The task is to find, among 11 crystals that contain aluminium, one whose bulk modulus equals 167.6 GPa within 5.0 GPa. Calculations with PET-OMat-S in UPET are done one candidate at a time. Each candidate's formation energy is available from earlier calculations. These values appear in the table that follows.

| candidate | structure | formation energy (eV/atom) |
|---|---|---|
| AlGaIn4N6 | P3m1 | −0.222 |
| Al4GaAs5 | Cm | −0.451 |
| Al2GaIn2P5 | Cm | −0.419 |
| InAlN2 | P3m1 | −0.594 |
| Sc3AlC | Pm-3m | −0.616 |
| Al4NiIr2Ru | Pmmm | −0.843 |
| Al4CoNi2Ru | Pmmm | −0.661 |
| AlGa2B3N6 | P31m | −0.637 |
| Al3CoAu | P3m1 | −0.456 |
| Al4AsP2N | R3m | −0.527 |
| Al2RhMo | P4/mmm | −0.484 |

For crystals that contain aluminium, earlier results indicate that the formation energy and the bulk modulus tend to move in opposite directions. This informs which candidate to try.

The search starts with Al4AsP2N, which gives 85.9 GPa.

Too low. We move to a lower formation energy and select Al4NiIr2Ru, with −0.843 eV/atom. There the value is 200.3 GPa.

Too high. We move to a higher formation energy and select Al4CoNi2Ru, with −0.661 eV/atom. There the value is 170.6 GPa.

With this result the target is met. The search ends here.